# Finding the biaxial strain in the (010) plane at which Co2RhRu (Cm) reaches a target mean nearest-neighbour distance

Calculations with PBE in VASP are used to determine the biaxial strain in the (010) plane at which the mean nearest-neighbour distance of Co2RhRu (Cm) equals 2.529 Å, within a tolerance of 0.004 Å. Calculations can be carried out only at the following settings: -2, -1, 0, +1 and +2 %.

The first run, at 0 %, gives 2.545 Å. The value obtained so far is too high. Since stretching a crystal usually moves its atoms apart, the next run uses -1 %, which gives 2.528 Å. This result lies within the tolerance of the target, and the search ends here. If one interpolates between the runs, the value 2.529 Å itself corresponds to a setting of about -0.94 %.